## Looking through crystals of the CdI2 type for the target density

Goal: find which of 11 crystals of the CdI2 type has a density of 5.3 g/cm³, within 0.1 g/cm³. We calculate the density one candidate at a time with rVV10 in VASP. The table below gives the mean atomic mass, known in advance, for each candidate.

| candidate | mean atomic mass (u) |
|---|---|
| SnTe2 | 125 |
| MoSe2 | 85 |
| SnCl2 | 63 |
| ZrTe2 | 115 |
| SiSe2 | 62 |
| TiTe2 | 101 |
| VTe2 | 102 |
| ZrSe2 | 83 |
| HfSe2 | 112 |
| PdTe2 | 121 |
| ZrS2 | 52 |

Within crystals of the CdI2 type, earlier results show that a higher mean atomic mass mostly means a higher density. The search relies on this rule for these crystals only.

We start with SnCl2 and get 3.5 g/cm³. Below target, so a higher mean atomic mass is next: TiTe2 (101 u) gives 6.0 g/cm³. We fit a straight line to the last two results and find a mean atomic mass of about 90 u. Among the rest, MoSe2 (85 u) is nearest. It gives 6.6 g/cm³. Against expectation, MoSe2 takes us further from the target. Clearly the mean atomic mass is not the only factor. We carry on. We need a lower value and turn to ZrSe2, with a lower mean atomic mass of 83 u. It returns 5.3 g/cm³. This is the crystal we want, and the search ends.